At which strain along [001] under uniaxial stress does Mg3ZnTe4 (Cmmm) have a volume per atom of 26.424 Å³, to within 0.040 Å³? We address this with r2SCAN calculations in VASP. Runs were possible only at the settings -1.5, 0, +1.5 and +3 %.

A first calculation at 0 % returns 25.966 Å³. The result so far is too low. It is known that stretching a crystal usually gives it more volume. The next run therefore uses +1.5 %. It gives 26.212 Å³.

A straight line through the last two runs reaches the target at about +2.8 %. The nearest available setting is +3 %. It gives 26.451 Å³. This value meets the target of 26.424 Å³ within the tolerance. The search is complete.

The table below lists all runs described above, in the order in which they were made.

| strain (%) | volume per atom (Å³) |
|---|---|
| 0 | 25.966 |
| 1.5 | 26.212 |
| 3 | 26.451 |